### Finding a set volume per atom among crystals of space group C2/m that contain nitrogen

Target: a volume per atom of 12.61 Å³, within 0.40 Å³. Candidates: 11 crystals of space group C2/m that contain nitrogen. Each is calculated in turn with PBE in VASP 6.6.1. The mean atomic mass of each candidate is already known:

| candidate | mean atomic mass (u) |
|---|---|
| Ho3N | 127 |
| Mg3ZrN2 | 32 |
| Al3BN2 | 20 |
| Mg3Sn2N2 | 48 |
| MgScC2N2 | 20 |
| Tm2N | 117 |
| AlRuN | 47 |
| Ga5As3N2 | 60 |
| ZrNb2N4 | 48 |
| Be2WN3 | 41 |
| Hf2TaN4 | 85 |

Earlier results for crystals of space group C2/m that contain nitrogen show that a higher mean atomic mass mostly goes with a larger volume per atom. This guides the choice.

1. Be2WN3 is calculated first. It gives 8.74 Å³.
2. This is too low. The next candidate is Hf2TaN4, whose mean atomic mass is higher, at 85 u. It gives 12.53 Å³.

That matches 12.61 Å³. Search done after two runs.